## Finding the biaxial strain in the (001) plane that gives GaAlAs2 (P-4m2) a chosen mean nearest-neighbour distance

Here the biaxial strain in the (001) plane serves as the setting to be tuned. The goal is a mean nearest-neighbour distance of 2.466 Å for GaAlAs2 (P-4m2), within 0.002 Å, as calculated with PET-OMat-S in UPET. Each calculation must use one of the settings -2, -1, 0, +1 and +2 %. Settings outside this list are not available.

The initial setting is 0 %. It gives 2.484 Å. The value obtained so far was too high. It is known that stretching a crystal usually moves its atoms apart. The next run therefore used -2 %, on the side this points to. It gave 2.467 Å. This result lies within the tolerance, so the search ends here.